This search looks for the share of Se replaced by S that brings the lattice parameter a of BaSe2 (C2/c) to 9.156 Å, to within 0.020 Å, using LDA in the unnamed code. Because runs can only be performed at 0, 25, 62.5, 87.5 and 100 %, the question comes down to choosing among these settings.

A first calculation at 100 % yields 8.983 Å. The search began at the edge of the range, where the result turned out too low. That narrowed the options to settings on one side only, and the following run, with 62.5 %, gives 9.150 Å. That is within the tolerance, so the search ends there, after two runs.